We search for the share of Pb replaced by Si that brings the mean nearest-neighbour distance of PbO2 (rutile) to 1.9546 Å, within 0.0200 Å, using PET-OMAD-S calculations in UPET. The available settings are limited to 0, 25, 50, 75 and 100 %.

The first run, at 0 %, gives 2.1837 Å. With the value of the first run too high at the extreme setting, the search can proceed in one direction only. It continues with 50 %, giving 1.8172 Å. A linear estimate from the last two runs gives about 31 %. The closest setting available is 25 %, which yields 1.9412 Å. This satisfies the target within tolerance, and the search ends.

The table lists every run above in the order carried out.

<table>
<tr><th>share replaced (%)</th><th>mean nearest-neighbour distance (Å)</th></tr>
<tr><td>0</td><td>2.1837</td></tr>
<tr><td>50</td><td>1.8172</td></tr>
<tr><td>25</td><td>1.9412</td></tr>
</table>